## Which strain along [1-100] under uniaxial stress gives SiC (P6_3mc) the right minimum direct gap

We want to find the strain along [1-100] under uniaxial stress at which SiC (P6_3mc) has a minimum direct gap of 3.376 eV, give or take 0.006 eV. To get there, we run LDA in CP2K. The atomic positions and cells were relaxed with PBEsol first. We can only run it at 0, +0.8, +1.6 and +2.4 %, so those are the settings to pick from.

At 0 %, the result is 3.387 eV.
Here the first run already used the outermost setting and landed too high. With only one side left to try, we take +1.6 %, and the result is 3.326 eV.
Somewhere between 0 % and +1.6 % is where we want to be. At +0.8 %, which lies in that range, we get 3.357 eV.
Neither 0 % nor +0.8 % gets within the tolerance of the target, even though 3.376 eV falls between their results and there is no setting in between. Of the two, 0 % comes closest, at 3.387 eV. Drawing a line between them, we'd expect to reach the target near +0.29 %.